The question is which of 11 crystals of space group P2_1/c has a band gap of 2.964 eV, within 0.100 eV. The band gap is calculated with PBE+D3(BJ) in VASP, one candidate at a time. The input structures had been relaxed with PBE.

The mean atomic masses of all candidates are known in advance. They are shown below.

| candidate | mean atomic mass (u) |
|---|---|
| SiGeO4 | 27.45 |
| K3GaS3 | 40.46 |
| GeSnO4 | 42.56 |
| K3GaTe3 | 81.40 |
| ZnSiN2 | 30.37 |
| K3GaSe3 | 60.56 |
| CsBi | 170.94 |
| BaGa2As2 | 85.32 |
| CuAgS2 | 58.88 |
| ZnGeN2 | 41.51 |
| RbPH2O4 | 22.81 |

The choice of candidate relies on earlier results for crystals of space group P2_1/c. In those results, the band gap is mostly smaller where the mean atomic mass is higher.

Candidate one is K3GaSe3. Its calculated band gap is 2.059 eV.

The result is below the target. The next candidate should have a lower mean atomic mass. That is ZnSiN2, at 30.37 u, which gives 3.002 eV.

The result is within the tolerance of the target. This crystal is the answer, found after two runs.